This section searches 14 crystals that contain carbon for one whose mean nearest-neighbour distance is 2.210 Å, within 0.010 Å. Each candidate is calculated separately with PBE in VASP.

For each candidate, the mean atomic mass is known in advance. The values are:

```
candidate	mean atomic mass (u)
AlWCN (P3m1)	59.21
NbSnPbC (P3m1)	107.71
Nb4SiCN2 (I4/mmm)	54.97
Ta5C6 (P6_3/mcm)	88.80
TaSnPbC (P3m1)	129.72
ZrHf5C2N4 (C2/m)	88.64
ZrHf2CN2 (Imm2)	81.37
Si5Sn2C (Cmm2)	48.73
Si5C (Imm2)	25.41
MgNi3C (Pm-3m)	42.48
TiMoC (R3m)	51.94
Ge5C3 (P-43m)	49.90
HfTaWC3 (I4mm)	96.55
LuAlHgC2 (P-4m2)	85.31
```

Earlier results for crystals that contain carbon show that a higher mean atomic mass mostly goes with a larger mean nearest-neighbour distance. This tendency guided the choice of candidates.

The first candidate is AlWCN, with a calculated mean nearest-neighbour distance of 1.968 Å. The result lies below the target, so NbSnPbC, whose mean atomic mass is higher at 107.71 u, is calculated next. It yields 2.329 Å. The straight line through the two latest results indicates a mean atomic mass of about 91.72 u. Among those left, Ta5C6, at 88.80 u, is nearest. It yields 2.209 Å. As the result lies within the tolerance, the search ended with this crystal.